To identify which of 9 crystals of space group R3m that contain sulfur has a formation energy of -1.2629 eV/atom within 0.0400 eV/atom, we calculate the candidates one at a time with SevenNet-0 in SevenNet 0.13.0.

The table below lists the mean atomic mass of each candidate, which is known beforehand.

```
candidate      mean atomic mass (u)
MgZn3S4                          44
MgCdTeS                          74
CdSn4Te4S                       113
AlGa3Cd4As4S4                    70
Mg4TeSeS2                        46
Sn4PbTe4S                       122
MgZn4S5                          45
Mg4CdS5                          37
YAgSO                            61
```

The choice follows a trend from earlier results for crystals of space group R3m that contain sulfur: those with a higher mean atomic mass mostly show a higher formation energy.

1. The first candidate, MgCdTeS, gives -0.8022 eV/atom.
2. To bring the value down, we select MgZn3S4, whose mean atomic mass of 44 u is lower, and obtain -0.9560 eV/atom.
3. Since the result is too high, the next candidate has a lower mean atomic mass. For Mg4CdS5 (37 u), we obtain -1.2559 eV/atom.

This meets the target: Mg4CdS5 gives -1.2559 eV/atom, and the search takes three runs.